Strain along [0001] under uniaxial stress needed to reach a target mean nearest-neighbour distance in NaLiB2C2 (P-6m2)

We look for the strain along [0001] under uniaxial stress at which the mean nearest-neighbour distance of NaLiB2C2 (P-6m2) equals 1.909 Å, allowing a tolerance of 0.001 Å. The answer comes from calculations with r2SCAN in VASP 6.6.1. The runs were limited to 0, +1, +2 and +3 %, and any answer has to be chosen from among these settings.

A first calculation at 0 % yields 1.899 Å. Because stretching a crystal usually moves its atoms apart, a result that is too low tells us which side to search on. The next run uses +1 % and gives 1.904 Å. From the last two runs, a linear estimate places the target at roughly +2.0 %. The next run is at +2 %, the closest available setting, and yields 1.909 Å. Since this lies within the tolerance, the search is finished.